For TiSi (Cmmm), the biaxial strain in the (100) plane was sought at which the maximum zone-centre phonon frequency without LO shift equalled 356.64 cm⁻¹ to within 0.70 cm⁻¹. The maximum zone-centre phonon frequency without LO shift was calculated with PBEsol using GPAW 26.7.0. The calculations were restricted to -0.5, 0, +0.5 and +1 %, and no other settings were available.

The initial setting was 0 %, for which 365.77 cm⁻¹ was obtained.

The result exceeded the target. With only one run, the direction of change was not yet known, so a further run was made at +0.5 %, which gave 361.06 cm⁻¹.

Drawing a straight line through the two most recent results gave an estimate of about +0.97 %. At +1 %, the nearest setting available, the value was 356.32 cm⁻¹.

This value satisfied the tolerance set for the target, and the search finished after three runs in total.